The task: find the biaxial strain in the (11-20) plane at which Ga3InP4 (R3m) has a volume per atom of 21.4 Å³, to within 0.1 Å³. Each run is a PBEsol calculation in VASP. Keep in mind that runs can be done at 0, +0.8, +1.6 and +2.4 % and nowhere in between.

The search begins at +0.8 %, which gives 21.6 Å³. The value is too high. Since stretching a crystal usually gives it more volume, the next setting to try is 0 %, which gives 21.4 Å³. The result is within the tolerance, so no more runs are needed. The search took two runs.